At which strain along [010] under uniaxial stress does the band gap of MoO3 (P2_1/m) reach 1.71 eV, within 0.01 eV? We answer this with rev-vdW-DF2 calculations in Quantum ESPRESSO. The settings available for the runs are -0.5, 0, +0.5 and +1 %, and no others.

We start at 0 % and get 1.76 eV. Since the value is too high and one run cannot tell the direction, we also run at +1 %. The result is 1.67 eV. From the last two runs, a linear estimate points to +0.56 %. Rounding to the nearest available setting, we run at +0.5 % and obtain 1.71 eV. That result is close enough to the target of 1.71 eV, and we stop after three runs.